MnAlCo2 (Heusler): the share of Co replaced by Ni required for a prescribed lattice parameter a

The aim was to find the share of Co replaced by Ni that brings the lattice parameter a of MnAlCo2 (Heusler) to 5.6450 Å, within a tolerance of 0.0030 Å, on the basis of PBEsol calculations carried out in the unnamed code. Runs can be carried out only at 0, 6.25, 12.5 and 25 %, with no intermediate settings.

A first calculation at 6.25 % gives a value of 5.6316 Å. This falls below the target, so a second run at 0 % was needed to see which way to proceed, and it gives 5.6248 Å. The direction proved wrong, so we continued at 12.5 %, on the opposite side, where the result is 5.6393 Å. The last step went in the right direction but not far enough, so we continued further to 25 %, which gives 5.6552 Å. The search ends without a setting inside the tolerance. The neighbouring settings 12.5 % and 25 % give results on either side of 5.6450 Å, and of these, 12.5 % is the closer, with 5.6393 Å. Linear interpolation between the two gives about 17.0 % for the target.